**Finding a wanted shear modulus among crystals of space group Imm2**

The question is which of 12 crystals of space group Imm2 has a shear modulus of 18 GPa, within 4 GPa. I calculated the shear modulus for one candidate at a time, with PBE in CP2K 2026.2.

The formation energy of every candidate is already known from earlier calculations. I have listed them below.

```
candidate   formation energy (eV/atom)
Al2GaSb2As                       −0.25
Al3Sb2As                         −0.26
GeSn3Pb2                          0.13
Ta2AsP                           −0.75
Si2Ge3Sn                          0.06
GaIn2AsP2                        −0.30
TaNbP2                           −1.01
TiMoN2                           −1.09
AlGaInP3                         −0.43
GaIn2Sb2As                       −0.16
Si2N2O                           −1.58
Al2GaP3                          −0.59
```

The choice was guided by earlier results for crystals of space group Imm2. In those, a higher formation energy mostly came with a lower shear modulus.

1. The search began with Al2GaP3. That gives 49 GPa.
2. Too high, so I picked GaIn2AsP2, whose formation energy is higher at −0.30 eV/atom. Its result is 34 GPa.
3. A straight line through the last two results puts the target at a formation energy of about 0.01 eV/atom. Si2Ge3Sn comes nearest among those left, at 0.06 eV/atom. It gives 46 GPa.
4. Si2Ge3Sn took the result further from the target. That shows the formation energy is only a rough guide. Since the value was too high, GeSn3Pb2 was calculated next, its formation energy of 0.13 eV/atom being higher. The result was 17 GPa.

That matches the target of 18 GPa. The search ends with this crystal, after four runs.